### Searching over biaxial strain in the (0001) plane for a target maximum zone-centre phonon frequency without LO shift in IrSe2 (CdI2 type)

I looked for the biaxial strain in the (0001) plane at which IrSe2 (CdI2 type) has a maximum zone-centre phonon frequency without LO shift of 211.7 cm⁻¹, allowing 0.6 cm⁻¹ either way, and used PBE+D3(BJ) in VASP for every run. The settings are limited to -1.2, 0, +1.2 and +2.4 %, so any run has to use one of them.

I began with a run at +1.2 % and got 215.5 cm⁻¹. The result lies above the target, but one run says nothing about the direction, so I added a run at +2.4 %. That gave 211.9 cm⁻¹. Since this lies within the tolerance, no further runs were needed. The search took two runs in total.